The question here is at which strain along [1-100] under uniaxial stress the mean nearest-neighbour distance of NiO (R-3m) reaches 2.063 Å, within 0.001 Å, and we answer it with mBEEF calculations in VASP. What we have to work with is a fixed set of settings, namely -3, -2, -1 and 0 %.

We start at -2 %, which gives 2.070 Å. The value so far is too high, and since stretching a crystal usually moves its atoms apart, the next setting to try is -3 %, which gives 2.062 Å. That is within the tolerance of the target, so the search stops here. Exactly 2.063 Å would come at about -2.87 %, interpolating between the runs.